The lattice parameter a of CsCl (CsCl type) and the share of Cl replaced by Br that delivers it

Calculations with PBEsol, run in VASP 6.6.1, are used to find the share of Cl replaced by Br that brings the lattice parameter a of CsCl (CsCl type) to 4.111 Å, allowing 0.010 Å either way. The calculations can only be run at a fixed set of settings, however: 0, 33.3, 66.7 and 100 %.

The opening run is made at 33.3 % and returns 4.135 Å. So far the value is too high, and with a single run there is no telling which direction helps. At 66.7 %, the second run gives 4.193 Å.

The last step went the wrong way, so the next run is at 0 %, on the other side. It gives 4.071 Å. The search ends without a match. The target of 4.111 Å lies between the results for 0 % and 33.3 %, which are neighbouring settings, but neither comes within the tolerance. The closer of the two is 33.3 %, at 4.135 Å, and a straight line between the two results would reach the target at about 21 %.